# Finding the biaxial strain in the (111) plane at which CuI (zinc blende) reaches the wanted in-plane stress

The question is at which biaxial strain in the (111) plane the in-plane stress of CuI (zinc blende) reaches −0.71 GPa, within 0.10 GPa. I answer it with PBE calculations in SIESTA. I can run the calculations at -2, -1, +1 and +2 % and at no other settings.

My first run is at +2 %. It gives 1.22 GPa.

At this point the result is too high, and more stretching needs more tensile stress. That points to +1 %, and the run there gives 0.63 GPa.

Drawing a straight line through the last two results, I expect the target near −1.3 %. I run the nearest available setting, −1 %, and get −0.65 GPa.

This meets the target −0.71 GPa within the tolerance, so no further runs are needed.